Finding the biaxial strain in the (001) plane at which SiGeO4 (C222_1) has a desired volume per atom

This study addressed the biaxial strain in the (001) plane required for a volume per atom of 15.472 Å³ in SiGeO4 (C222_1), within 0.040 Å³. The volume per atom was calculated with PBEsol using VASP. Only the settings 0, +1, +2 and +3 % were available for the calculations.

We started at 0 % and obtained 14.638 Å³. The value obtained so far was too low. Since stretching a crystal usually gives it more volume, the search moved to +2 %, which gave 15.178 Å³. A straight line through the last two runs reached the target at about +3.1 %. The nearest available setting, +3 %, gave 15.468 Å³. The result was accordingly accepted as matching the target of 15.472 Å³, and the search was stopped.